An effective hole mass of 0.615 mₑ, within 0.040 mₑ, is sought among 11 crystals that contain gallium. The effective hole mass of each candidate is obtained separately from a PBEsol calculation in GPAW 26.7.0.

The following table gives, for each candidate, the band gap obtained in earlier calculations.

| candidate | structure | band gap (eV) |
|---|---|---|
| Sc2AlGa4InAs8 | Pm | 0.504 |
| LiGaS2 | Pmn2_1 | 1.442 |
| SrGaSnH | P3m1 | 0.449 |
| Li2AlGaTe4 | Pc | 1.772 |
| AlGaHgTe4 | I-4 | 1.142 |
| GaAg2BS4 | I-4 | 1.473 |
| CsGaSe3 | P2_1/c | 1.602 |
| Ga4Ge2SeS | I-4 | 0.465 |
| AlGaInAs3 | Pm | 0.385 |
| Ga2CdTe4 | I-4 | 1.128 |
| Al3Ga2InSb6 | Pm | 0.579 |

Earlier results for crystals that contain gallium point to a tendency for the effective hole mass to be larger when the band gap is larger, and the search makes use of this. The first candidate is AlGaInAs3, with a calculated effective hole mass of 0.078 mₑ. To bring the result up, a crystal with a larger band gap is needed, and Ga2CdTe4, with a band gap of 1.128 eV, gives 0.196 mₑ. The value is too low, which points to a larger band gap. The next choice, CsGaSe3 at 1.602 eV, yields 1.340 mₑ. Following a straight line through the last two results, the target should lie at a band gap of about 1.302 eV. The nearest candidate still available is LiGaS2, with 1.442 eV, and it gives 1.035 mₑ. By a linear estimate from the last two results, the target corresponds to a band gap near 1.222 eV. The closest remaining candidate is AlGaHgTe4 (1.142 eV), which yields 0.209 mₑ. After five runs, the closest result remains that of AlGaHgTe4, at 0.209 mₑ. The search rule and the values obtained so far indicate that the wanted crystal has a band gap between 1.142 eV and 1.442 eV, and as no untried candidate lies in that range, the search ends without a match.